Among 9 crystals of space group Fm-3m that contain oxygen, which has a mean nearest-neighbour distance of 2.042 Å? We accept a deviation of 0.005 Å. The mean nearest-neighbour distance comes from PBEsol calculations in VASP, one candidate at a time. The candidates and their known mean atomic mass are as follows.

| candidate | mean atomic mass (u) |
|---|---|
| Ba2TiMnO6 | 47.35 |
| CaGe2PbO6 | 48.85 |
| NaLiTa2O6 | 48.78 |
| TaPb2BiO6 | 90.03 |
| Sr2TaInO6 | 56.70 |
| Sr2VAlO6 | 34.92 |
| CaAsO3 | 32.60 |
| Ba2ZnWO6 | 61.99 |
| SrCaRu2O6 | 42.58 |

For crystals of space group Fm-3m that contain oxygen, earlier results show that a higher mean atomic mass mostly goes with a larger mean nearest-neighbour distance. This guides the choice. SrCaRu2O6 is tried first. Its mean nearest-neighbour distance is 2.107 Å. Since the value is too high, the next candidate has a lower mean atomic mass. That is CaAsO3, with 32.60 u. Its result is 2.045 Å. So this crystal is the one. The search took two runs.